**Progress on a search of crystals of space group C2/m that contain oxygen by shear modulus**

Using PET-OMat-S in UPET 0.3.1, we calculate the shear modulus of 11 crystals of space group C2/m that contain oxygen one at a time until we find one at 97 GPa, within 2 GPa.

Below are the values of volume per atom for all candidates, as obtained in earlier calculations.

| candidate | volume per atom (Å³) |
|---|---|
| La2AlFeO6 | 11.8 |
| V3CrO8 | 10.3 |
| Li2VMn3O8 | 10.7 |
| HfNb3O8 | 12.5 |
| Na3In2CoO6 | 11.9 |
| Hf2TiVO8 | 11.6 |
| Ta2NiSnO8 | 14.2 |
| Na2HfCoO4 | 11.8 |
| HfV2IrO8 | 11.1 |
| HfV3O8 | 10.9 |
| HfTa3O8 | 12.2 |

We let earlier results guide the search. For crystals of space group C2/m that contain oxygen, those with a larger volume per atom have mostly shown a lower shear modulus. The search begins with HfNb3O8, with a shear modulus of 83 GPa. Too low. We therefore moved to a smaller volume per atom and took La2AlFeO6, with 11.8 Å³. It yields 84 GPa. That is too low, so the next candidate should have a smaller volume per atom. We chose HfV2IrO8, whose volume per atom is 11.1 Å³, and it gives 96 GPa. This is within the tolerance, so this crystal is the one sought.